Which of 13 crystals of three elements has a density of 6.54 g/cm³, within 0.40 g/cm³, is determined by calculating the density of one candidate at a time with LDA in VASP.

The table below gives the known mean atomic mass of every candidate.

| candidate | mean atomic mass (u) |
|---|---|
| BaInH3 (cubic perovskite) | 51.0 |
| ZnSnO3 (C2/m) | 46.4 |
| LuMo6S8 (R-3) | 67.1 |
| ZrTiGe2 (Amm2) | 71.1 |
| Si5Ge2C3 (R3m) | 32.2 |
| Si14SnC (P-42m) | 32.7 |
| Al3P3N8 (P-6) | 20.4 |
| TaW2N3 (P-6m2) | 98.4 |
| Ni2AgSn (Heusler) | 86.0 |
| Al4SnC2 (R3m) | 35.8 |
| OsBC (P-6m2) | 71.0 |
| SnSeS (P3m1) | 76.6 |
| Sc3AlC (Pm-3m) | 34.8 |

The selection relies on a trend seen in earlier results for crystals of three elements: a higher mean atomic mass mostly accompanies a higher density.

For the first candidate, Ni2AgSn, the density comes out as 10.41 g/cm³. This is above the target, so a crystal with a lower mean atomic mass is taken next: OsBC, with a mean atomic mass of 71.0 u. It gives 13.06 g/cm³. For OsBC, the result departs from the target instead of approaching it. This indicates that the mean atomic mass does not account for everything. The search continues nonetheless. With the value too high, the next choice is Si5Ge2C3, whose mean atomic mass of 32.2 u is lower. The calculation gives 3.77 g/cm³. From the last two results, a linear estimate locates the target at a mean atomic mass of about 43.8 u. ZnSnO3, at 46.4 u, is the closest candidate left and gives 6.48 g/cm³. The calculation for ZnSnO3 yields 6.48 g/cm³ and thereby meets the target, after four runs.